# Finding a crystal with a given formation energy among crystals that contain selenium

Our goal is a crystal with a formation energy of −0.4385 eV/atom, allowing 0.0200 eV/atom either way. There are 14 crystals that contain selenium to choose from, and each calculation, done with PET-OMat-S+D3(BJ) in UPET, covers one of them. The table below gives the mean atomic mass of each candidate, which is known beforehand.

```
candidate	structure	mean atomic mass (u)
HfPtSe4	P2/m	115
Pt4SeS7	P3m1	90
Cd4HgSe5	Imm2	105
Zn4Te2SeS	P-42m	78
ScAsTeSe2	R3m	81
GaSb3Te5Se	Pm	115
Ga2SeS	P-6m2	63
InAgSeS	I2_12_12_1	83
GaIn3Se3S	Pm	85
MgScSe2I	P2/m	71
RbKSe3	Cm	72
Be3HgSeS3	P3m1	50
WMoSe4	Pmma	99
Cd2TeSe	I-42d	108
```

To choose the next candidate, we use a trend from earlier results for crystals that contain selenium: where the mean atomic mass is higher, the formation energy is mostly higher too. Starting with Zn4Te2SeS, we get −0.5359 eV/atom. Being below the target, the result points to a higher mean atomic mass. For InAgSeS (mean atomic mass 83 u), the calculation gave −0.4213 eV/atom. So this crystal is the one we were looking for.